The aim is a minimum direct gap of 1.2 eV (within 0.1 eV) among 13 crystals that contain selenium. PBEsol calculations in GPAW 26.7.0 treat one candidate at a time. Each candidate's mean atomic mass, available beforehand, is tabulated below.

| candidate | structure | mean atomic mass (u) |
|---|---|---|
| Pb4Te2SeS | Cm | 149.38 |
| AlAg2BSe4 | I-4 | 71.18 |
| Na2HgSnSe3S | Cm | 79.28 |
| SiGeSnSe6 | P2 | 77.03 |
| TaCu3Te3Se | R3m | 104.17 |
| GaTlTeSe | Fmmm | 120.17 |
| Ba2SrSeO6 | Fm-3m | 53.72 |
| Mg5HgTe2Se3S | Cm | 70.52 |
| MgPb2Se3 | P-3m1 | 112.60 |
| NaSbTeSe | R3m | 87.83 |
| Na2ZnSe2 | Ibam | 53.86 |
| TaCu3Te2Se2 | Cmm2 | 98.09 |
| Zn3SeS2 | P31m | 56.54 |

Guided by earlier results for crystals that contain selenium, in which a higher mean atomic mass mostly accompanies a smaller minimum direct gap, the search picks candidates accordingly.

For GaTlTeSe, the first candidate, the calculated minimum direct gap is 0.2 eV. Next is Na2HgSnSe3S, whose mean atomic mass of 79.28 u is lower. Its result is 0.7 eV. Since the value is too low, Zn3SeS2 is tried next, having a lower mean atomic mass of 56.54 u. It yields 1.7 eV. A straight line through the last two results puts the target at a mean atomic mass of about 67.91 u. Closest among those left is Mg5HgTe2Se3S (70.52 u), which gives 1.4 eV. Linear estimation from the latest pair suggests a mean atomic mass near 79.84 u, so SiGeSnSe6 (77.03 u) is next, yielding 0.3 eV. Following a straight line through the last two results points to a mean atomic mass of roughly 71.70 u. The nearest candidate, AlAg2BSe4 with 71.18 u, gives 1.3 eV. This identifies the crystal sought, which concludes the search.